Calculations with LDA in FLEUR are used to find the biaxial strain in its plane that brings the band gap of PtSnS4 (single layer) to 1.12 eV, within 0.01 eV. Relaxation of the crystal structures had been done with PBE before the present calculations. Calculations can be done at -1, 0, +1 and +2 % and at no other setting.

A first calculation at 0 % yields 1.14 eV. This is too high, and one run does not show which way to go, so a second run is made at +1 %. It gives 1.18 eV.

The last step went the wrong way, so the next run is at −1 %, on the other side. It gives 1.09 eV. Since −1 % and 0 % are neighbours and their results bracket 1.12 eV without either falling within the tolerance, the search stops here. Of the two, 0 % is closer, at 1.14 eV, and a straight line between them meets the target at about −0.4 %.